In this example we wanted to know at which pressure the density of LiBiO3 (R-3c) reached 7.78 g/cm³, within 0.02 g/cm³. We answered this with r2SCAN calculations in the unnamed code. We could only run calculations at 0, 2.5, 5 and 7.5 GPa, so we limited the search to these settings.

We began with a run at 0 GPa, which gave 7.39 g/cm³. We were too low at this stage. Since pressure raises the density, we moved to 5 GPa, on the side that should correct this. That run gave 7.67 g/cm³. We drew a straight line through the last two results. It crossed the target at about 7.0 GPa, so we ran the nearest available setting, 7.5 GPa, and got 7.79 g/cm³. That result fell within the tolerance of the target, and we ended the search after three runs.